The question addressed is at which biaxial strain in the (010) plane the strain normal to the plane of Ba3B2As4 (P2_12_12_1) reaches −1.3 %, within 0.2 %. This is answered by PBEsol calculations in the unnamed plane-wave code. For this question, results can be obtained at -2, -1, +1 and +2 % only.

A first run was made at −2 %, giving 1.5 %. With the value so far being too high, the search is moved towards −1 %, because a crystal that is stretched in a plane usually gets thinner across it. This run gives 0.8 %.

The linear estimate based on the last two runs is about +2.0 %. Since +2 % is the nearest available setting, it was chosen, giving −1.6 %. As the target is enclosed by the runs at −1 % and +2 %, the setting +1 % between them was chosen. It gave −0.8 %. The target of −1.3 % lies between the results for +1 % and +2 %, which are neighbouring settings, but neither result is within the tolerance. The closest result, −1.6 %, is obtained with +2 %. A straight line between the two results reaches the target at about +1.6 %.